### A search over the pressure for a desired volume per atom in ZrHf4O10 (C2/m)

The question considered here is which pressure brings the volume per atom of ZrHf4O10 (C2/m) to 10.588 Å³, to within 0.020 Å³. It is answered by calculations in SevenNet with SevenNet-l3i5. Runs were possible at 0, 2.5, 5 and 10 GPa only, and the discussion below is confined to these settings.

At 0 GPa, the initial calculation yields a value of 10.997 Å³. At 2.5 GPa, the calculation gives 10.889 Å³. This setting was selected because the preceding value was too high and because pressure lowers the volume per atom. Linear estimation from the two latest runs suggests a setting of about 9.5 GPa. The nearest available choice, 10 GPa, is calculated next and yields 10.590 Å³. This is sufficiently close to the target value of 10.588 Å³, and the search ends here.